The target is a volume per atom of 13.29 Å³ for CoNi2RuSi8 (Cm), within 0.01 Å³. The setting to vary is strain along [100] under uniaxial stress. Each run uses PBEsol in Quantum ESPRESSO 7.5. The settings at which a calculation may be performed are restricted to 0, +1, +2 and +3 %.

The first result is 13.24 Å³. It comes from the run at 0 %. So far the result was too low. It is known that stretching a crystal usually gives it more volume. That pointed to +2 % as the next setting. The run gave 13.35 Å³. Draw a straight line through the last two results. It meets the target near +0.9 %. The closest setting is +1 %, which gives 13.29 Å³. This is within the tolerance. The search ends here.